### Searching films with (110) faces that contain oxygen for one with the wanted minimum direct gap

I went looking among 14 films with (110) faces that contain oxygen for one with a minimum direct gap of 4.2 eV (tolerance 0.2 eV), running the unnamed code with r2SCAN on one candidate after another.

I already had the mean nearest-neighbour distance of every candidate from previous calculations, listed below.

| candidate | crystal structure | film | mean nearest-neighbour distance (Å) |
|---|---|---|---|
| WSnO4(110) | I4_1md | 9.5 Å | 1.861 |
| Ba4P2O(110) | Cmce | 9.7 Å | 2.792 |
| LaTaO4(110) | Cmc2_1 | 3.8 Å | 1.957 |
| NbBiO4(110) | Cmc2_1 | 7.6 Å | 1.972 |
| ZnCdO2(110) | P4/mmm | 9.2 Å | 2.163 |
| ZnMoO4(110) | P2/c | 7.2 Å | 1.804 |
| Ag2O3(110) | Fdd2 | 12.1 Å | 1.984 |
| AlWO4(110) | C2/m | 14.5 Å | 1.870 |
| Mg2As2O7(110) | C2/m | 5.2 Å | 1.739 |
| LaBiTe2O(110) | P4/nmm | 8.5 Å | 2.635 |
| Ba2YNbO6(110) | Fm-3m | 11.9 Å | 2.156 |
| SiGeO4(110) | C222_1 | 15.0 Å | 1.636 |
| CaZn2CdO4(110) | – | 9 Å, Ca at the surface | 2.152 |
| Ba2Sn3O8(110) | C2/m | 11.4 Å | 2.117 |

From what we already know about films with (110) faces that contain oxygen, a smaller minimum direct gap usually comes with a larger mean nearest-neighbour distance. That guided the next pick. First up was LaBiTe2O(110), at 0.6 eV. Too low. Next I took WSnO4(110), whose mean nearest-neighbour distance is smaller (1.861 Å), and got 2.2 eV. That was too low. I tried SiGeO4(110) next, with a mean nearest-neighbour distance of 1.636 Å, which is smaller, and found 5.1 eV. A linear estimate from the two latest results gives a mean nearest-neighbour distance near 1.706 Å. I picked Mg2As2O7(110), whose mean nearest-neighbour distance of 1.739 Å is closest, and found 4.3 eV. Mg2As2O7(110) meets the target with 4.3 eV. It took four runs.